# Finding the biaxial strain in the (100) plane for a target strain normal to the plane in FeCoNiPd (Pmmm)

We look for the biaxial strain in the (100) plane at which FeCoNiPd (Pmmm) has a strain normal to the plane of -2.24 %. A deviation of up to 0.40 % is accepted. The calculations use EAM in LAMMPS 22 Jul 2025. The only settings that can be computed are -3, -1.5, +1.5 and +3 %.

At +3 %, the first run gives -4.75 %. The current value is too low. From physics, a crystal that is stretched in a plane usually gets thinner across it. The search therefore moves to -1.5 %. This run gives 2.11 %. The last two runs define a straight line. That line meets the target at about +1.4 %. The next run is at the nearest available setting, +1.5 %, and gives -2.25 %. The result lies within the tolerance. The search took three runs in total.